### Matching a target band gap within crystals that contain nitrogen

We ask which of 12 crystals that contain nitrogen has a band gap of 2.0 eV, within 0.1 eV, and calculate the band gap one candidate at a time with G0W0@PBE in VASP. A relaxation with PBE precedes these calculations and fixes the structures. The following table lists the mean atomic mass, known beforehand for every candidate.

| candidate | structure | mean atomic mass (u) |
|---|---|---|
| H4NF | P6_3mc | 6.17 |
| YAlIn2N4 | P3m1 | 50.19 |
| TiSiN2O | Cc | 23.99 |
| Al2B2AsPN2 | P3m1 | 26.19 |
| AlBN2 | P-4m2 | 16.45 |
| InAlN2 | Pmn2_1 | 42.45 |
| B2PN | P3m1 | 16.65 |
| B2PN | P-4m2 | 16.65 |
| Al3InN4 | P-43m | 31.47 |
| HfInN2F | P-6m2 | 68.06 |
| Al2BN3 | Immm | 17.80 |
| ScAlGaN3 | P3m1 | 30.61 |

Earlier results for crystals that contain nitrogen show that those with a higher mean atomic mass mostly have a smaller band gap. This guides the choice of candidates.

For H4NF, the first candidate, we obtain a band gap of 9.5 eV. Too high. The next candidate, HfInN2F, has a higher mean atomic mass (68.06 u) and yields 1.1 eV. The value falls short, so we move to YAlIn2N4, with a lower mean atomic mass of 50.19 u. It returns 1.2 eV. The result falls short of the target. We therefore pick InAlN2, whose mean atomic mass is lower at 42.45 u, and obtain 1.8 eV. Since the value lies below the target, we choose a lower mean atomic mass and calculate Al3InN4 (31.47 u), which gives 3.7 eV. The search rule, applied to the results so far, puts the mean atomic mass of the wanted crystal between 31.47 u and 42.45 u. No remaining candidate has a mean atomic mass in that window, so the screening stops here. The nearest value comes from InAlN2, with 1.8 eV.